For 14 crystals that contain lutetium, the aim is to find one with a refractive index of 2.18 (tolerance 0.02). The refractive index was obtained one candidate at a time, using PBEsol in VASP 6.6.1.

The following table lists the previously calculated band gap of each candidate.

| candidate | band gap (eV) |
|---|---|
| LuYV2O8 (I-4m2) | 2.879 |
| Na3LuY2S6 (C2/m) | 2.118 |
| LuAl3N4 (P3m1) | 2.750 |
| LuYP2O8 (I-4m2) | 5.978 |
| Lu2MgHfO6 (R3) | 4.500 |
| LuTaO4 (Cmmm) | 2.632 |
| LuNbO4 (P2/c) | 3.338 |
| LuAlO3 (Imma) | 4.469 |
| LuGaIn2O6 (P-6m2) | 1.449 |
| Lu3YO6 (R3) | 3.730 |
| LuScP2O8 (I-4m2) | 4.456 |
| LuScO3 (P-3m1) | 3.652 |
| LaLuAl2O6 (R32) | 4.915 |
| LuYScAlO6 (R3) | 4.368 |

For crystals that contain lutetium, earlier results show that a larger band gap mostly goes with a lower refractive index. This was used to guide the choice.

LuNbO4 was calculated first and gives 2.27.

To bring the result down, LuYScAlO6 was tried, having a larger band gap of 4.368 eV. It gives 2.08.

A linear estimate from the last two results places the target near a band gap of 3.826 eV. The closest remaining candidate is Lu3YO6, at 3.730 eV, which gives 2.04.

Against expectation from band gap, the result for Lu3YO6 is further off. Thus band gap is not all that counts, and the search proceeds. To bring the result up, LuScO3 was tried, having a smaller band gap of 3.652 eV. It gives 2.19.

With the target of 2.18 matched within tolerance, the search ends at this crystal after four runs.